Locating the biaxial strain in the (001) plane at which BeTe (zinc blende) reached the desired lattice thermal conductivity at 300 K

Calculations with PBEsol in VASP 6.6.1 were made to find at which biaxial strain in the (001) plane the lattice thermal conductivity at 300 K of BeTe (zinc blende) would come to 75.02 W/(m K), with a tolerance of 0.60 W/(m K). Calculations could be performed at 0, +0.75, +1.5 and +2.25 %, and at these settings alone.

At 0 %, the first calculation yielded 85.63 W/(m K). The first run used the extreme setting at one end of the available range, and its value was already too high. Only settings on one side of it could therefore bring the value down, and the next run used +0.75 %, which gave 82.03 W/(m K). A linear estimate from the last two runs placed the target near +2.21 %. The run was made at the nearest available setting, +2.25 %, and gave 74.61 W/(m K). The result was therefore close enough to the target of 75.02 W/(m K), and no further runs were made.

The complete record of runs, in the order in which they were made, is given in the following table.

```
strain (%)  lattice thermal conductivity at 300 K (W/(m K))
0                                                     85.63
0.75                                                  82.03
2.25                                                  74.61
```